The number of layers giving SnSeS (P3m1) a minimum direct gap of 0.907 eV (within 0.020 eV) is sought. Each run uses LDA in Quantum ESPRESSO. Relaxation was done separately, with PBE+D3(BJ). Runs are available only at 1, 2, 3 and 4 layers.

The first calculation, at 2 layers, gives 1.019 eV. To see which way to go from a value that is too high, run at 1 layer. It gives 1.226 eV. Wrong way. Try 3 layers: 0.908 eV. The result is close enough to 0.907 eV. Search ends.